## Selecting among crystals that contain aluminium by bulk modulus

Which of 10 crystals that contain aluminium has a bulk modulus of 57 GPa, within 5 GPa? The bulk modulus is determined for one candidate at a time with SevenNet 0.13.0 using SevenNet-l3i5+D3(BJ). As a starting point, the formation energy of every candidate is available from earlier calculations, and these values are given in the following table.

| candidate | structure | formation energy (eV/atom) |
|---|---|---|
| Mg2AlGa3O8 | R-3m | −2.419 |
| Sc3Zn2AlO8 | R-3m | −2.867 |
| AlInCu2Te4 | I-4 | −0.228 |
| Al3Ga5As4P4 | Cm | −0.421 |
| Y3AlGa2N6 | Cm | −1.117 |
| AlInCu2O4 | C2/m | −1.569 |
| Al4GeO8 | C2/m | −2.770 |
| Al3In3Se4S2 | Cm | −0.599 |
| GaAlN2 | P3m1 | −1.074 |
| Sc5Al3N8 | R-3m | −1.778 |

The choice of candidates was guided by earlier results for crystals that contain aluminium, in which a higher formation energy is mostly accompanied by a lower bulk modulus.

Beginning with Sc5Al3N8, one obtains a bulk modulus of 216 GPa. Because the last value is too high, AlInCu2Te4 is chosen next for its higher formation energy of −0.228 eV/atom, yielding 54 GPa. The crystal thus satisfies the requirement, and the search concluded after two runs.